For VWC2 (Pmm2), the biaxial strain in the (001) plane is sought at which the mean nearest-neighbour distance comes to 2.1613 Å (within 0.0030 Å). The runs use optB88-vdW in CP2K 2026.2. Only the settings -4.5, -3, -1.5 and 0 % are available for runs.

A first run at -3 % yields 2.1252 Å. So far the value is too low, and stretching a crystal usually moves its atoms apart. Hence the next run uses -1.5 %. Result: 2.1436 Å.

A straight line through the last two runs reaches the target at about -0.1 %. The nearest available setting is 0 %, which gives 2.1597 Å. That is within the tolerance. The search stops here, after three runs.